At what biaxial strain in the (001) plane does the density of Fe3Co4Ni5 (Pmm2) come to 8.708 g/cm³, within 0.005 g/cm³? This is answered by calculations with PET-OMat-S, carried out in UPET 0.3.1. The data set contains runs for 0, +0.5, +1 and +1.5 %, and for no other settings.

The search starts at 0 %, where the result is 8.775 g/cm³. The value so far is too high. Since stretching a crystal usually lowers its density, the next run uses +0.5 %, which gives 8.742 g/cm³.

The last two runs define a straight line that meets the target at about +1.02 %. The nearest setting available is +1 %, where the calculation gives 8.711 g/cm³. That lies close enough to the target of 8.708 g/cm³, so no further runs are needed.

The following table gives each of these runs in turn, in the same order as they were carried out.

\begin{tabular}{lr}
\hline
strain (\%) & density (g/cm³) \\
\hline
0 & 8.775 \\
0.5 & 8.742 \\
1 & 8.711 \\
\hline
\end{tabular}